**Density of states near the Fermi level across crystals that contain titanium: finding a match to the target**

Out of 11 crystals that contain titanium, which one has a density of states near the Fermi level of 1.51 states/eV per atom within 0.02 states/eV per atom? Candidates are calculated one at a time with r2SCAN in the unnamed code to answer this. From earlier calculations, the mean nearest-neighbour distance of each candidate is already known:

| candidate | structure | mean nearest-neighbour distance (Å) |
|---|---|---|
| Ti2TaMo3 | P4/mmm | 2.748 |
| TiMoC2 | P3m1 | 2.049 |
| TiCrC2 | R-3m | 2.072 |
| TiAgPtRu | F-43m | 2.708 |
| TiMoSi2Ge2 | F222 | 2.538 |
| HfTiMo2Si4 | C2/m | 2.530 |
| Ti2IrSi2 | P4/mbm | 2.461 |
| Ti3W5 | R32 | 2.593 |
| TiTaRu2 | Heusler | 2.695 |
| Ti2Mo5 | C2/m | 2.699 |
| TiRu2MoN4 | P3m1 | 2.039 |

Since earlier results for crystals that contain titanium show that a larger mean nearest-neighbour distance mostly comes with a higher density of states near the Fermi level, that relation is used to decide which candidate to try.

For the first candidate, TiMoC2, the calculated density of states near the Fermi level is 0.49 states/eV per atom. The value falls short, so the next choice is TiAgPtRu, whose mean nearest-neighbour distance of 2.708 Å is larger. Its result is 0.86 states/eV per atom. As the result lies below the target, the search continues with Ti2TaMo3, where the mean nearest-neighbour distance is larger at 2.748 Å, and obtains 1.50 states/eV per atom. That matches the target of 1.51 states/eV per atom, and the search ends after three runs.